The question was at which thickness of a film with (0001) faces the surface energy of GeO2 (P3_121) reaches 1.029 J/m², to within 0.050 J/m². I've tried to answer it with PBE+D3(BJ) calculations in CP2K. The calculations can only be run at 5.8, 7.7, 9.6 and 11.6 Å.

Starting at 5.8 Å, I obtained 1.751 J/m².

The first run used a setting at one end of the range, and its result was too high. That leaves only the settings on one side, so I tried 7.7 Å next, which gave 1.052 J/m².

That falls within the tolerance, so no further runs were needed.